We search 15 crystals of space group P6/mmm for a longitudinal speed of sound of 7.018 km/s, within 0.100 km/s. Each candidate is calculated in turn with MACE-MPA-0 in MACE. Earlier calculations provide the mean nearest-neighbour distance for each candidate, as listed in the table.

<table>
<tr><th>candidate</th><th>mean nearest-neighbour distance (Å)</th></tr>
<tr><td>CaZn10Cd</td><td>2.70</td></tr>
<tr><td>TaB2</td><td>2.01</td></tr>
<tr><td>ZrFe6Si6</td><td>2.40</td></tr>
<tr><td>YSc3B8</td><td>2.05</td></tr>
<tr><td>YGa2</td><td>2.69</td></tr>
<tr><td>LuAl5</td><td>2.78</td></tr>
<tr><td>ZrNi6Si6</td><td>2.39</td></tr>
<tr><td>Hf</td><td>2.96</td></tr>
<tr><td>GaRu3Ge2</td><td>2.55</td></tr>
<tr><td>TaCo6Ge6</td><td>2.43</td></tr>
<tr><td>KGa9Co2</td><td>2.55</td></tr>
<tr><td>YMn6Si2Ge2Sn2</td><td>2.60</td></tr>
<tr><td>HfB2</td><td>2.05</td></tr>
<tr><td>ScPt5</td><td>2.72</td></tr>
<tr><td>KAl9Co2</td><td>2.53</td></tr>
</table>

For crystals of space group P6/mmm, a larger mean nearest-neighbour distance mostly goes with a lower longitudinal speed of sound. The search uses this trend to pick candidates.

The first candidate is YSc3B8. Its longitudinal speed of sound comes out at 10.246 km/s.

Too high. The next candidate should have a larger mean nearest-neighbour distance. GaRu3Ge2, at 2.55 Å, gives 5.058 km/s.

From the last two results, a linear estimate gives a mean nearest-neighbour distance of about 2.36 Å. Among the remaining crystals, ZrNi6Si6 is nearest, at 2.39 Å. The calculation gives 7.140 km/s.

The last two results define a straight line. It meets the target at a mean nearest-neighbour distance of about 2.40 Å. ZrFe6Si6, at 2.40 Å, is nearest among those left. It yields 6.933 km/s.

This is the crystal that was sought.